# Searching films with (010) faces that contain chlorine for a target surface energy

Search among 9 films with (010) faces that contain chlorine for one with a surface energy of 0.13 J/m², with a tolerance of 0.01 J/m². The surface energy of each candidate is calculated in turn, with PBEsol in the unnamed plane-wave code. Mean nearest-neighbour distances for each candidate, from earlier calculations:

<table>
<tr><th>candidate</th><th>crystal structure</th><th>film</th><th>mean nearest-neighbour distance (Å)</th></tr>
<tr><td>CsCrCl3(010)</td><td>C2/m</td><td>7.1 Å</td><td>2.5620</td></tr>
<tr><td>KClO3(010)</td><td>P2_1/m</td><td>16.8 Å</td><td>1.7468</td></tr>
<tr><td>LiAuAsCl(010)</td><td>Pmmn</td><td>11.9 Å</td><td>2.4557</td></tr>
<tr><td>Na3Ag2Cl5(010)</td><td>Immm</td><td>5.5 Å</td><td>2.7014</td></tr>
<tr><td>Na2Ag3Cl5(010)</td><td>C2/m</td><td>5.9 Å</td><td>2.5683</td></tr>
<tr><td>Cs3Rb3IBr2Cl3(010)</td><td>Cmm2</td><td>8.7 Å</td><td>3.4636</td></tr>
<tr><td>NaLi2Sc3N3Cl3(010)</td><td>Cm</td><td>10.0 Å</td><td>2.1692</td></tr>
<tr><td>Na2MnCl4(010)</td><td>Pbam</td><td>17.6 Å</td><td>2.5530</td></tr>
<tr><td>KNa2Cl3(010)</td><td>Immm</td><td>14.8 Å</td><td>2.8375</td></tr>
</table>

Within films with (010) faces that contain chlorine, earlier results mostly pair a larger mean nearest-neighbour distance with a lower surface energy. The selection follows this.

1. A first calculation on Na2MnCl4(010) returns 0.26 J/m².
2. Above target, so the next pick is Na3Ag2Cl5(010), whose mean nearest-neighbour distance, 2.7014 Å, is larger. Result: 0.16 J/m².
3. The linear estimate from the last two results is a mean nearest-neighbour distance of about 2.7459 Å. Of the crystals left, KNa2Cl3(010), at 2.8375 Å, is nearest, and it gives 0.13 J/m².

This is the crystal we were looking for, so the search stops here.